Among 10 crystals of three elements, the task is to identify a crystal whose mean nearest-neighbour distance equals 3.04 Å within 0.02 Å. Each candidate in turn is calculated with PBE in SIESTA 5.4.2. The table below lists the candidates together with their mean atomic mass, which is already known.

```
candidate         mean atomic mass (u)
V2AlO4 (spinel)                     28
Si4Ge3Pb3 (Imm2)                    95
TaVS5 (Cmmm)                        56
AlCuSe2 (R-3m)                      62
Ti2CN (Pmm2)                        30
Hf3WC4 (R-3m)                       96
NiPtGe2 (Pmn2_1)                   100
In5As4N (R3m)                       89
Ti5TaC6 (C2/m)                      41
CdGe2Te3 (P-3m1)                   107
```

For crystals of three elements, it is known from earlier results that the mean atomic mass and the mean nearest-neighbour distance mostly rise together: those with a higher mean atomic mass tend to have a larger mean nearest-neighbour distance. This served as a guide in choosing.

The search begins with Ti5TaC6, for which the calculation gives 2.17 Å. The value falls short of the target, and the search therefore moves to a higher mean atomic mass. For CdGe2Te3, with a mean atomic mass of 107 u, the result is 3.05 Å. Since this lies within the tolerance, the crystal in question is the one sought, and the search stops after two runs.